The aim is the share of N replaced by C that brings the volume per atom of ZrHf5N6 (C2/m) to 12.4 Å³ within 0.1 Å³. The calculations use PBEsol in SIESTA. Calculations are available only at 0, 33.3, 50, 83.3 and 100 %.

At 83.3 %, the first calculation yields 12.2 Å³. This is below the target, and a single run does not show which way to move, so a second run is made at 33.3 %. It gives 11.8 Å³. The last step moved in the wrong direction, so the next run is at 100 %, on the other side. It gives 12.4 Å³. The result meets the target of 12.4 Å³ within the tolerance, ending the search after three runs.